Determination of the biaxial strain in the (001) plane at which HfCl4 (P2/c) attains a prescribed volume per atom

The question addressed here is which biaxial strain in the (001) plane yields a volume per atom of 27.15 Å³ for HfCl4 (P2/c), within 0.06 Å³. It is answered by PET-OMat-S+D3(BJ) calculations in UPET. Only the settings -1.5, -0.75, 0, +0.75 and +1.5 % could be sampled in the runs.

The search is started at 0 %, which yields 27.40 Å³. The last value was found to be too high. This points to the side of -1.5 %, because stretching a crystal usually gives it more volume, and a value of 26.89 Å³ was obtained with that setting. A straight line through the last two results reaches the target at about -0.74 %. The nearest available setting, -0.75 %, gives 27.14 Å³. This is within the tolerance of the target, 27.15 Å³, and the search was ended after three runs.